We look for a volume per atom of 28.1 Å³, within 0.8 Å³, among 14 crystals that contain cadmium. Each candidate is calculated in turn with PET-OMat-S+D3(BJ) in UPET 0.3.1. We already have the mean atomic mass for all candidates, as listed here.

```
candidate   structure  mean atomic mass (u)
CdF2         fluorite                    50
Zn2Cd4Se5S         Cm                    84
ZnIn4CdSe8         C2                    91
Cd3HgSeS3        P3m1                    89
Mg3CdS4          P3m1                    39
Cd3HgTe3Se         Cm                   125
Cd2Sb2Te5       P-3m1                   123
ZnCd3Te4        P-43m                   114
CdZnS2           Ima2                    60
ZnCd2HgTe4        I-4                   125
GaInCdO4          R3m                    52
Cd4TeSe3        P-43m                   102
ZnCdHgS3         P3m1                    79
Zn3CdCl8         R-3m                    49
```

To choose among the candidates, we use what earlier results show for crystals that contain cadmium: a higher mean atomic mass mostly comes with a larger volume per atom. For Cd3HgSeS3, the first candidate, the result is 26.2 Å³. The result is too low. We move to a crystal with a higher mean atomic mass, Cd4TeSe3 (102 u), which gives 30.2 Å³. A linear estimate through the last two points gives a mean atomic mass of about 95 u. The remaining crystal closest to that is ZnIn4CdSe8, at 91 u. It comes out at 27.6 Å³. So this crystal meets the target 28.1 Å³, and no further candidates need to be checked.